At which biaxial strain in the (001) plane does the density of Sn (diamond) reach 5.52 g/cm³, to within 0.01 g/cm³? Calculations with PET-OMAD-S in UPET 0.3.1 answer this. Calculations are limited to 0, +1.5, +3 and +4.5 %.

The search begins at 0 %, which gives 5.67 g/cm³. The value so far is too high. Since stretching a crystal usually lowers its density, the next setting is +1.5 %, on the side this points to. It gives 5.60 g/cm³. The last two runs, joined by a straight line, point to about +3.2 %. The run is made at +3 %, the nearest setting, and gives 5.54 g/cm³. The step was in the right direction but fell short. A run at +4.5 % gives 5.52 g/cm³. That meets the target of 5.52 g/cm³ within the tolerance, so no further runs are needed.